Target: a density of 6.455 g/cm³ for MgAg (CsCl type), within 0.060 g/cm³. The pressure is varied in PBE+D3(BJ) runs with VASP. Calculations can be done at 0, 4, 8 and 12 GPa and at no other settings.

The first run, at 0 GPa, gives 6.290 g/cm³.

Because pressure raises the density, a value that is too low points to 4 GPa as the next setting. It gives 6.597 g/cm³.

No setting meets the target 6.455 g/cm³. The neighbouring settings 0 GPa and 4 GPa bracket it without either result falling within tolerance, and 4 GPa comes closest with 6.597 g/cm³. Linear interpolation between them puts the target near 2.1 GPa.